At which strain along [010] under uniaxial stress does the band gap of GeSnTeS (Cm) come to 0.378 eV, within 0.008 eV? Runs with WC in PySCF 2.15.1 were made to find out. Relaxation of the structures had been done with PBE, ahead of the calculations listed here. The set of settings was fixed in advance at -3, -2, -1 and 0 %, so runs could be made at these values only.

The search began at 0 %, which gave 0.416 eV. With the first run already at the end of the available settings and its result too high, only one side was left to search. The run at -1 % followed and gave 0.377 eV. That met the target of 0.378 eV within the tolerance, so the search stopped.